This memo describes a search among 9 crystals of space group P3m1 for one with an elastic constant C33 of 348.2 GPa, within 4.0 GPa. Candidates are calculated one by one with r2SCAN in VASP 6.6.1. The candidates and their mean nearest-neighbour distance, as obtained in earlier calculations, are listed in the table below.

```
candidate  mean nearest-neighbour distance (Å)
AlInAsP                                   2.44
Ga2InP3                                   2.39
Si5Pb                                     2.39
AlBSbP                                    2.16
Si5Sn                                     2.39
Si5Ge                                     2.36
AlIn2AsP2                                 2.48
Si3C                                      2.03
Cd4TeS3                                   2.58
```

The selection relies on a trend seen in earlier results for crystals of space group P3m1: those with a larger mean nearest-neighbour distance mostly have a lower elastic constant C33.

1. For AlInAsP, the first candidate, the calculated elastic constant C33 is 153.1 GPa.
2. Since the result falls short of the target, the next candidate should have a smaller mean nearest-neighbour distance. This is AlBSbP (2.16 Å), which gives 233.8 GPa.
3. With the result too low, a candidate with a smaller mean nearest-neighbour distance is selected, namely Si3C at 2.03 Å. It yields 345.9 GPa.

The target is met by Si3C, at 345.9 GPa. In total, three runs were required.